### Identifying a candidate with the required effective hole mass among crystals of three elements

The aim is to find which of 11 crystals of three elements has an effective hole mass of 0.87 mₑ, to within 0.04 mₑ. The effective hole mass is calculated for one candidate at a time with PBE+D3(BJ) in the unnamed code. The band gap of each candidate is known from earlier calculations and is listed below.

| candidate | structure | band gap (eV) |
|---|---|---|
| Bi4I3Br | Cm | 0.539 |
| ZnSnO2 | P2_1/m | 0.941 |
| TaSbF8 | P2/m | 2.393 |
| Al2SbAs | P3m1 | 0.370 |
| Au2IBr | I4_1md | 1.702 |
| MgSn5O6 | Cm | 0.765 |
| Hf3Se2S4 | C2/m | 0.589 |
| CsRbO2 | Imm2 | 1.772 |
| Hf3SeS5 | P3m1 | 0.437 |
| AgSbCl4 | P3m1 | 1.318 |
| HfPbN2 | P3m1 | 1.031 |

Among crystals of three elements, a larger band gap has mostly gone with a larger effective hole mass in earlier results. This trend is used to choose which candidate to try. A first calculation, for CsRbO2, returns 1.99 mₑ. The result lies above the target. The next choice, Hf3SeS5, has a smaller band gap of 0.437 eV and gives 0.30 mₑ. A straight line through the two most recent results gives an estimated band gap of 0.887 eV for the target. ZnSnO2, whose band gap of 0.941 eV is the nearest available, gives 1.38 mₑ. Linear estimate from the last two results: band gap about 0.703 eV. Closest remaining candidate: MgSn5O6, at 0.765 eV. Result: 0.88 mₑ. This crystal is therefore the one being looked for.